# Target longitudinal speed of sound among crystals that contain arsenic

Which of 12 crystals that contain arsenic has a longitudinal speed of sound of 4.051 km/s, within 0.090 km/s? I calculate the longitudinal speed of sound with PBEsol in VASP, one candidate at a time.

I list below the volume per atom of each candidate, as known from earlier calculations.

```
candidate    structure  volume per atom (Å³)
Al3SbAsP          Imm2                  24.0
RbPb2AsBr2       P-6m2                  32.5
Al6Sb3AsP2        Pmm2                  25.0
Ga3In2As5           Cm                  24.8
GaIn2SbAs2          Cm                  28.3
Al2GaAsP2           Cm                  21.2
GaB2As2P          P3m1                  15.6
Al4Sb2AsP         Pmm2                  25.3
TaNb3As2P2          Cm                  16.3
Al5GaAs3P3        P3m1                  21.6
CdSiAsP     I2_12_12_1                  22.3
Al6Sb2AsP3          C2                  23.5
```

Among crystals that contain arsenic, those with a larger volume per atom have mostly shown a lower longitudinal speed of sound in earlier results. I relied on this when selecting candidates.

For TaNb3As2P2, the first candidate, I get 6.246 km/s.

The result is too high. I move to a larger volume per atom and try Al4Sb2AsP (25.3 Å³), which gives 5.413 km/s.

Too high, so next comes RbPb2AsBr2 with a larger volume per atom of 32.5 Å³, giving 2.772 km/s.

A linear estimate from the last two results points to a volume per atom near 29.0 Å³. The closest remaining candidate is GaIn2SbAs2, at 28.3 Å³, which gives 4.021 km/s.

This is the crystal I was looking for.